**Which of the crystals of space group P4/mmm has the required Debye temperature**

In this exercise, the Debye temperature of 16 crystals of space group P4/mmm is calculated candidate by candidate with PBE in VASP 6.6.1, until one is found at 425.06 K within 20.00 K. The table below lists the volume per atom of the candidates, as obtained in earlier calculations.

| candidate | volume per atom (Å³) |
|---|---|
| FeNi | 11.284 |
| TiTaCN | 10.465 |
| LaPd2Sn | 21.851 |
| Co2RhRu | 12.290 |
| CaTiTeO2 | 18.318 |
| SrTiAl2O6 | 10.112 |
| HfTiC2 | 11.472 |
| Ba2TaInO6 | 14.922 |
| CaZrSO2 | 17.606 |
| PdIr | 14.798 |
| K2ClF | 27.258 |
| NaLiCl2 | 20.361 |
| AlMo3 | 15.571 |
| TiVC2 | 9.545 |
| KLaZr2O6 | 14.356 |
| Ba2TaGaO6 | 13.657 |

Since earlier results for crystals of space group P4/mmm show that a larger volume per atom mostly accompanies a lower Debye temperature, we let the volume per atom guide the choice. The first candidate is FeNi. Its Debye temperature comes out as 480.04 K. As the result is too high, we proceed to Ba2TaGaO6, whose volume per atom of 13.657 Å³ is larger. The calculation gives 483.36 K. The result for Ba2TaGaO6 does not follow the expected tendency, moving away from the target. We conclude that the volume per atom is not all that counts and carry on. Since the value is too high, the next candidate should have a larger volume per atom. We choose Ba2TaInO6 (14.922 Å³), which gives 437.99 K. This meets the requirement, and the search is complete after three runs.